# The band gap of ZnSe (P6_222) as a function of share of Zn replaced by Cd

To determine the share of Zn replaced by Cd that gives ZnSe (P6_222) a band gap of 1.48 eV (within 0.05 eV), I performed calculations with HISS in the unnamed code. The crystal structures used here had previously been relaxed with HSE06. Calculations are available only at the following settings: 0, 33.3, 66.7, 83.3 and 100 %.

I started the search at 100 %, where the value comes out as 1.23 eV. I began at one end of the range of settings, and the result there was too low. All remaining candidates lie on the opposite side, so the second run uses 66.7 %. It gives 1.39 eV. The straight line through the previous two results meets the target near 48 %. I chose 33.3 % as the closest setting and obtained 1.65 eV. Since the results for 33.3 % and 66.7 % enclose the target of 1.48 eV and no setting lies between these two, the search cannot go further, although neither result is within the tolerance. A linear estimate puts the target at about 55 %. The best available setting is 66.7 %, with 1.39 eV.